Search over the share of Se replaced by Te for a target density of Cd2SeS (P3m1)

We searched for the share of Se replaced by Te that brought the density of Cd2SeS (P3m1) to 5.184 g/cm³, within 0.009 g/cm³, using PBE calculations performed with GPAW. The grid of settings comprised 0, 33.3, 66.7 and 100 % only.

The initial setting was 100 %, giving 5.204 g/cm³. Since the result from the extreme setting used first was too high, all remaining candidates lay on one side of it. The run with 66.7 % followed and yielded 5.160 g/cm³. No available setting reproduced the target of 5.184 g/cm³ within the tolerance. It lay between the results for the neighbouring settings 66.7 % and 100 %. The better of these was 100 %, with 5.204 g/cm³, and a straight line through both results crossed the target at approximately 85 %.